Which of 15 crystals of space group Cm that contain selenium has a band gap of 2.1 eV, within 0.1 eV? The band gap is calculated for one candidate at a time with PBEsol in VASP 6.6.1. Earlier calculations provide the formation energy for every candidate, as shown below.

| candidate | formation energy (eV/atom) |
|---|---|
| Ge4SnTe4Se | −0.1517 |
| Mn2CuSbSe4 | −0.1903 |
| TiSn3Te2Se2S4 | −0.4948 |
| ZnCd5SeS5 | −0.6276 |
| Mg7ZnTeSeS6 | −1.2070 |
| BaAg2GeSe3S | −0.7165 |
| Ag2HgSiTeSe3 | −0.1832 |
| Cd5PbSe3S3 | −0.5242 |
| Mg5Zn3Se4S4 | −1.0658 |
| Ca2Si2Te3Se3 | −0.6104 |
| In8CdHgSb8Se2 | −0.1204 |
| Hf2Sn2SeS7 | −0.9294 |
| Ta3NbSe10 | −0.3700 |
| Mg5Te3Se2 | −0.9669 |
| MgZn3SeS3 | −0.9014 |

Among crystals of space group Cm that contain selenium, a higher formation energy has mostly gone with a smaller band gap in earlier results. The choice of candidates follows this rule.

For Mn2CuSbSe4, the first candidate, the band gap comes out as 0.2 eV. To raise the result, Mg5Te3Se2, with a lower formation energy of −0.9669 eV/atom, is calculated next: 2.1 eV. The search ends here, as this crystal fulfils the requirement.